### A crystal with the wanted shear modulus among crystals of three elements

Which of the 13 crystals of three elements has a shear modulus of 31.9 GPa, give or take 5.0 GPa? I checked one candidate at a time with MACE-MPA-0 calculations in MACE. The table below collects the mean nearest-neighbour distance of the candidates from earlier calculations.

```
candidate     structure  mean nearest-neighbour distance (Å)
Pd5PtSn8           P2/m                               2.7522
FeSiAs     half-Heusler                               2.3903
K6BiAs           P4/mmm                               3.6127
MnFeB8             P2/m                               1.7626
Ti3CoSi4             Pm                               2.4322
PdPtS2           I4_122                               2.3459
MgTiN2            I-42d                               1.9809
Al6Cu5Rh           Pmmm                               2.5771
BaSnTe2            R-3m                               3.3271
VSiO4            I4_1md                               1.7989
Ta2NbGe6           C222                               2.6942
CoPt3Si8           Pmmm                               2.3961
Ag3Au3Sn2         P-6m2                               2.9854
```

To choose, I relied on what earlier results show for crystals of three elements: where the mean nearest-neighbour distance is larger, the shear modulus is mostly lower.

I started with K6BiAs, which gave 5.6 GPa. The value was below the target. Going to a smaller mean nearest-neighbour distance meant Ag3Au3Sn2, at 2.9854 Å, which gave 11.8 GPa. To bring the value up, I chose Pd5PtSn8, with a smaller mean nearest-neighbour distance of 2.7522 Å, and it gave 23.0 GPa. A linear estimate from the last two results gives a mean nearest-neighbour distance of about 2.5669 Å. The nearest candidate still left was Al6Cu5Rh (2.5771 Å), which gave 36.7 GPa. That puts it within the tolerance, so I stopped the search with this crystal.